Which of 9 crystals of space group P-4m2 that contain oxygen has an elastic constant C33 of 181.4 GPa, within 7.0 GPa? The elastic constant C33 is calculated with SevenNet-0 in SevenNet, one candidate at a time.

Previously calculated formation energy per candidate:

```
candidate   formation energy (eV/atom)
TiNbO4                           -2.65
MgZnO2                           -2.06
Rb3K3Ag2O2                       -0.58
MgZnCd2O4                        -1.53
ZnCuO2                           -0.92
HfTaO4                           -2.95
Zr2HfNbO8                        -3.12
Rb3K3Cu2O2                       -0.38
HfNbO4                           -2.91
```

Within crystals of space group P-4m2 that contain oxygen, earlier results suggest that a higher formation energy mostly means a lower elastic constant C33. Candidates picked with that in mind. Began with Rb3K3Cu2O2 and got 33.7 GPa. That is below the target. Moved to a lower formation energy with TiNbO4, at -2.65 eV/atom. Result: 167.3 GPa. Linear estimate from the last two results: target near a formation energy of -2.89 eV/atom. Closest remaining candidate is HfNbO4 (-2.91 eV/atom). Result: 210.8 GPa. Nothing found after three runs. The results and the guiding rule place the wanted formation energy between -2.91 eV/atom and -2.65 eV/atom. No candidate left untried lies there. Nearest was TiNbO4, with 167.3 GPa.